# Search over pressure for a target lattice parameter a in SrZn2Ge2 (I4/mmm)

The aim is to find the pressure for which SrZn2Ge2 (I4/mmm) has a lattice parameter a of 4.3132 Å, with a tolerance of 0.0020 Å. Each run is a calculation with MACE-MPA-0 in MACE. Calculations are available only at the following settings: 0, 0.5, 1 and 1.5 GPa.

The first run, at 0 GPa, gives 4.3406 Å. The value so far is too high. Since pressure usually shortens the lattice parameters, the next run moves to 0.5 GPa, which gives 4.3270 Å. A straight line through the two latest points meets the target at roughly 1.01 GPa, so the next run is at the nearest available setting, 1 GPa. It yields 4.3142 Å. That is close enough to the target of 4.3132 Å, and the search ends after three runs.

The following table gathers the runs discussed above and keeps the order in which they were made.

<table>
<tr><th>pressure (GPa)</th><th>a (Å)</th></tr>
<tr><td>0</td><td>4.3406</td></tr>
<tr><td>0.5</td><td>4.3270</td></tr>
<tr><td>1</td><td>4.3142</td></tr>
</table>